**Screening crystals of four elements by maximum zone-centre phonon frequency without LO shift**

The target is a maximum zone-centre phonon frequency without LO shift of 553 cm⁻¹ with a tolerance of 20 cm⁻¹, among 8 crystals of four elements. Calculations use MACE-MPA-0 in MACE, one candidate at a time. The table lists the mean nearest-neighbour distance of each candidate, taken from earlier calculations.

| candidate | structure | mean nearest-neighbour distance (Å) |
|---|---|---|
| MgZn4SnO6 | P3m1 | 2.02 |
| CaZn2SbAs | P3m1 | 2.72 |
| CdSn2TeSe2 | Imm2 | 2.94 |
| Li2NbAsO6 | R3 | 1.92 |
| SnPb2SeS2 | I4mm | 2.94 |
| ZrHfMoN3 | I4mm | 2.21 |
| CaHfB4C4 | P4/m | 1.73 |
| FeCoNiPt | P4mm | 2.48 |

Among crystals of four elements, a larger mean nearest-neighbour distance has mostly gone with a lower maximum zone-centre phonon frequency without LO shift in earlier results, and the search uses this.

For CdSn2TeSe2, the first candidate, the calculated maximum zone-centre phonon frequency without LO shift is 128 cm⁻¹. This is too low, so the next candidate has a smaller mean nearest-neighbour distance: FeCoNiPt, at 2.48 Å. It gives 216 cm⁻¹. Since the value falls short of the target, we pick MgZn4SnO6, with a smaller mean nearest-neighbour distance of 2.02 Å. Its result is 545 cm⁻¹. With this result, the crystal fits the target of 553 cm⁻¹, and no further candidates are needed. The search took three runs.